**How pressure controls the mean nearest-neighbour distance of ZrTaCu2 (P4mm)**

We look for the pressure that gives ZrTaCu2 (P4mm) a mean nearest-neighbour distance of 2.702 Å, to within 0.001 Å. Each run is a PBE calculation in SIESTA 5.4.2. Each run must use one of the listed settings. These are 0, 2, 4 and 6 GPa.

At 0 GPa, the first run gives 2.721 Å. Here the result is too high. It is known that pressure usually brings the atoms closer together. Following this, we try 2 GPa. It yields 2.711 Å. A straight line through the last two runs reaches the target near 3.8 GPa. The closest available setting is 4 GPa. It gives 2.702 Å. Close enough. The target of 2.702 Å is reached, and the search ends after three runs.